We want to find the strain along [010] under uniaxial stress at which YAl3Ni (Pnma) has a volume per atom of 17.167 Å³, give or take 0.010 Å³. The runs use PBEsol in VASP. We can run the calculation at -0.75, 0, +0.75 and +1.5 %, and at no other setting.

The search begins at +0.75 %, with a result of 17.192 Å³. The result so far is too high, and stretching a crystal usually gives it more volume. On that basis the search continues with -0.75 %, which returns 17.063 Å³.

The target lies between the results at -0.75 % and +0.75 %, so we try 0 %, which lies between them. It gives 17.128 Å³. Neither 0 % nor +0.75 % gives a result within the tolerance, although the target of 17.167 Å³ lies between them and they are adjacent among the available settings. The closer of the two is +0.75 %, with 17.192 Å³. Drawing a straight line between their results gives an estimate of about +0.46 % for the target.

The following table gathers the runs described so far, in the sequence in which they were made.

| strain (%) | volume per atom (Å³) |
|---|---|
| 0.75 | 17.192 |
| -0.75 | 17.063 |
| 0 | 17.128 |